Using LDA in Quantum ESPRESSO 7.5, we determine the biaxial strain in the (0001) plane at which ZrSiC2 (P6_3mc) attains a minimum direct gap of 0.869 eV, to within 0.006 eV. Before these calculations, the crystal structures are relaxed with PBEsol. We compute this quantity only at 0, +1, +2 and +3 %.

The search begins at 0 %, which yields 0.833 eV. The search starts at one end of the range, where the value turns out too low. The remaining settings all lie on one side, and the run with +2 % returns 0.917 eV. From a linear estimate, the target lies at about +0.9 %. The nearest setting we can use is +1 %, and it yields 0.872 eV. The result meets the tolerance, and no further runs are needed.

We summarize all of these runs below, in the order in which they were made.

```
strain (%)  minimum direct gap (eV)
0                             0.833
2                             0.917
1                             0.872
```